The aim is to find the isotropic strain at which AlN (wurtzite) has a volume per atom of 9.87 Å³, within 0.04 Å³. Each run is an LDA calculation in the unnamed code. Only the settings -3, -2.4, -1.8, -1.2 and 0 % are available for runs.

A first calculation at -1.8 % yields 9.67 Å³.

The result so far is too low, and a stretched lattice has more volume per atom. This points to -1.2 %. Result: 9.85 Å³.

This matches the target within tolerance. Two runs in total.